This section searches 11 crystals of three elements for one whose density of states near the Fermi level is 0.41 states/eV per atom, within 0.01 states/eV per atom. Each candidate is calculated in turn with PBE in CP2K 2026.2. Structural relaxation had been done earlier, with r2SCAN+D3(BJ). The mean atomic mass of each candidate is already known and is listed below.

```
candidate  structure  mean atomic mass (u)
ReSeS          P-3m1                 99.08
TaSnS4          P2/m                 71.32
TaSnSe4         P2/m                102.59
NbPtS4          P2/m                 69.37
TaPtS4          P2/m                 84.05
NbPtSe4         P2/m                100.64
TaPtSe4         P2/m                115.32
ZrTaS4          P2/m                 66.74
Sn2CS2        I4/mmm                 62.71
ZrTaSe4         P2/m                 98.01
NbPtTe4         P2/m                133.06
```

Among crystals of three elements, a higher mean atomic mass has mostly gone with a higher density of states near the Fermi level in earlier results, and the search uses this as a guide. The search starts with TaPtS4, which gives a density of states near the Fermi level of 0.56 states/eV per atom. The result lies above the target. The next candidate therefore has a lower mean atomic mass: Sn2CS2, at 62.71 u, which gives 0.27 states/eV per atom. The last two results, joined by a straight line, point to a mean atomic mass of about 73.01 u. Running TaSnS4 (71.32 u), the nearest remaining, gives 0.41 states/eV per atom. TaSnS4 meets the target with 0.41 states/eV per atom, after three runs.